The aim is to find, among 9 films that contain germanium, a crystal whose electron affinity is within 0.050 eV of 3.150 eV. Each candidate is calculated in turn with PBEsol in the unnamed plane-wave code.

From earlier calculations, the candidates have the following band gaps.

| candidate | crystal structure | film | band gap (eV) |
|---|---|---|---|
| In2GeTe(110) | I-42d | 9.0 Å | 0.7 |
| SrGeF6(110) | Fm-3m | 14.9 Å | 4.8 |
| Si5Ge4C(100) | Imm2 | 3.7 Å | 0.7 |
| MgAg2GeTe4(100) | I-42m | 9.5 Å | 0.4 |
| MgGeO3(10-11) | R-3 | 8.2 Å | 2.4 |
| GeSnSeS(11-20) | R3m | 8.0 Å | 0.8 |
| GeSnTe2(11-20) | R3m | 10.7 Å | 0.4 |
| Ag2GeTeS2(010) | Imm2 | 11.9 Å | 0.2 |
| ZnGeO3(001) | Pnma | 5.0 Å | 1.6 |

The choice uses the trend found earlier for films that contain germanium: a larger band gap mostly comes with a smaller electron affinity.

The first candidate, GeSnSeS(11-20), gives 3.967 eV.

Being too high, the result calls for a larger band gap. MgGeO3(10-11), with 2.4 eV, gives 3.503 eV.

Since the result is too high, we turn to a larger band gap and take SrGeF6(110) (4.8 eV). It gives 3.148 eV.

This is the crystal sought, and the search ends.